# Finding a target volume per atom among crystals that contain lithium

Starting from 14 crystals that contain lithium, candidates were calculated one by one with rVV10 in Quantum ESPRESSO to find one with a volume per atom of 19.2 Å³, within 0.7 Å³.

The table below gives the known mean atomic mass of each candidate.

```
candidate	mean atomic mass (u)
LiAlSi (half-Heusler)	21
Li2CdGe (Heusler)	50
Li2CdSi (Heusler)	39
LiTaO3 (P4/mbm)	47
Li3Bi (Fm-3m)	57
LiTaO3 (Cmcm)	47
LiLaBr4 (R-3m)	78
Li3Sb (Fm-3m)	36
LiInSi (half-Heusler)	50
LiBiBr4 (R-3m)	89
LiZnN (half-Heusler)	29
LiSbBr4 (R-3m)	75
LiAg2Sn (Heusler)	85
LiGaSi (half-Heusler)	35
```

Among crystals that contain lithium, a higher mean atomic mass mostly went with a larger volume per atom in earlier results, and the search made use of this.

The first candidate was LiGaSi, with a volume per atom of 17.4 Å³.

The value fell short of the target, so the search moved to a higher mean atomic mass, taking Li2CdSi (39 u). It gave 16.2 Å³.

Against expectation from the mean atomic mass, the result for Li2CdSi moved away from the target. The search continued with other candidates. Since the value was too low, Li2CdGe was calculated next, as its mean atomic mass of 50 u was higher. The result was 16.9 Å³.

A linear estimate from the last two results placed the target near a mean atomic mass of 86 u. The closest remaining candidate was LiAg2Sn, at 85 u, which gave 18.8 Å³.

This crystal met the target of 19.2 Å³ and was therefore the one sought.